Locating a crystal of a given degree of spin polarisation near the Fermi level among crystals of space group P3m1

Which of 13 crystals of space group P3m1 reaches a degree of spin polarisation near the Fermi level of 26.70 % within 2.00 %? We answer this by calculating each candidate in turn with LDA in VASP 6.6.1.

The table below lists the mean nearest-neighbour distance of every candidate from earlier calculations.

| candidate | mean nearest-neighbour distance (Å) |
|---|---|
| CoCuRhIr | 2.53 |
| LaMn2BiSb | 2.70 |
| ReMoSeS3 | 2.40 |
| CoNiCuIr | 2.44 |
| HfTaCrN3 | 2.12 |
| MgMn2BiSb | 2.56 |
| ZnCoO2 | 1.91 |
| CoCuAgIr | 2.57 |
| AlCoCuIr | 2.46 |
| MnSiSb2 | 2.56 |
| TiVCrN3 | 2.03 |
| MgVN2 | 1.98 |
| CdNiO2 | 1.95 |

The search draws on earlier results for crystals of space group P3m1, in which the degree of spin polarisation near the Fermi level is mostly lower where the mean nearest-neighbour distance is larger.

We begin with MgMn2BiSb, which gives 6.72 %. Since the value lies below the target, we choose a smaller mean nearest-neighbour distance and calculate CoNiCuIr (2.44 Å), which gives 27.40 %. This crystal meets 26.70 %, and the search concludes.